For KF (rock salt), the thickness of a film with (001) faces is sought at which the minimum direct gap equals 5.293 eV within a tolerance of 0.007 eV. The calculations use PBEsol in Quantum ESPRESSO. At settings other than 5.3, 10.6, 15.9 and 21.2 Å, no runs could be done.

A first run is made at 15.9 Å. It gives 5.314 eV. The value lies above the target. To establish the direction of change, a further run is made at 21.2 Å, which yields 5.318 eV. The last step went in the wrong direction. The next run is therefore at 10.6 Å, on the other side, and gives 5.293 eV. The result therefore agrees with the target of 5.293 eV within the tolerance, and no further run is needed.